Search for the biaxial strain in the (0001) plane that gives ZnTe (wurtzite) a target volume per atom

Target: a volume per atom of 28.086 Å³ for ZnTe (wurtzite), within 0.080 Å³, reached by adjusting the biaxial strain in the (0001) plane. Each run is an r2SCAN calculation in VASP. The available settings are limited to -1.2, 0, +1.2 and +2.4 %.

The search begins at 0 %, which gives 28.580 Å³. So far the result is too high. It is known that stretching a crystal usually gives it more volume. The next setting was therefore -1.2 %, which gave 28.088 Å³. This is within the tolerance of the target, and the search ends.